# Screening crystals that contain magnesium for a target value of Debye temperature

This section follows a search among 12 crystals that contain magnesium for a Debye temperature of 773.66 K, within 20.00 K, in which the candidates are calculated one at a time with MACE-MPA-0 in MACE. The table below gives the volume per atom of every candidate, taken from earlier calculations.

```
candidate,structure,volume per atom (Å³)
MgAlGa3CdSe8,R3m,23.5
Mg2CdSe2S,Cmc2_1,26.8
Mg4ZnO5,I4/m,9.7
MgZn3Se2S2,Cmm2,22.7
Mg3Cu4O7,R3m,11.9
CaMgH4,P2_1/m,10.8
MgSc2HfO6,R3,11.9
CaMgTi2P4,P4/mmm,18.0
MgGa4CdO8,R3m,11.3
Ca2MgO3,P-3m1,12.6
MgZnSe2,R-3m,20.0
MgCdSn2O6,Cm,13.5
```

Earlier results for crystals that contain magnesium show that those with a larger volume per atom mostly have a lower Debye temperature. This guides the choice among the candidates. The search starts with CaMgH4, and the result is 542.33 K. This is too low, so a crystal with a smaller volume per atom comes next: Mg4ZnO5, whose volume per atom is 9.7 Å³. It gives 766.27 K. The value lies within the tolerance, so this is the crystal the search was meant to find.